The target is a density of states near the Fermi level of 0.724 states/eV per atom, with a tolerance of 0.010 states/eV per atom, among 8 crystals of two elements. Each candidate is calculated in turn with TPSS in VASP 6.6.1. Before these calculations, the crystal structures had been relaxed with r2SCAN+D3(BJ).

Below, each candidate is shown with its mean atomic mass, which is available in advance.

\begin{tabular}{lrr}
\hline
candidate & structure & mean atomic mass (u) \\
\hline
Sr2N & R-3m & 63.08 \\
CuSe & P4/nmm & 71.26 \\
CuSe & rock salt & 71.26 \\
Ba2N & R-3m & 96.22 \\
Bi3Se4 & R-3m & 134.69 \\
WSe3 & ReO3 type & 105.19 \\
Mo2N & R-3m & 68.64 \\
Ca2N & R-3m & 31.39 \\
\hline
\end{tabular}

The choice of candidates follows a pattern seen in earlier results for crystals of two elements: a higher mean atomic mass mostly comes with a higher density of states near the Fermi level. For CuSe (rock salt), the first candidate, the result is 0.508 states/eV per atom. With the result too low, WSe3 follows, having a higher mean atomic mass of 105.19 u. It gives 0.725 states/eV per atom. That is within the tolerance: the crystal sought is WSe3, with 0.725 states/eV per atom, found after two runs.